We are looking among 10 crystals of space group Cmcm for one with a formation energy of -0.44 eV/atom, give or take 0.05 eV/atom. Candidates are calculated one by one with PBEsol in GPAW 26.7.0. Each candidate's mean atomic mass is known beforehand and is listed here.

\begin{tabular}{lr}
\hline
candidate & mean atomic mass (u) \\
\hline
InAs & 95 \\
ZrCu & 77 \\
MnTe & 91 \\
YMn2GeC & 57 \\
Li2AuCl3 & 53 \\
ZrNi & 75 \\
Ag2AuCl3 & 87 \\
NaBF4 & 18 \\
Ag2AuBr3 & 109 \\
Ag2AuI3 & 132 \\
\hline
\end{tabular}

The choice is guided by earlier results for crystals of space group Cmcm, where a higher mean atomic mass usually came with a higher formation energy. First up is InAs, with a formation energy of -0.06 eV/atom. The result is above target, so a lower mean atomic mass is called for. ZrCu has 77 u and comes out at -0.15 eV/atom. Linear estimate from the last two results: a mean atomic mass of about 19 u. Among the candidates left, NaBF4 is closest (18 u) and gives -2.96 eV/atom. A linear estimate from the last two points lands at about 71 u for mean atomic mass. The closest remaining candidate is ZrNi (75 u), which gives -0.49 eV/atom. This is the crystal we were looking for, so the search stops after four runs.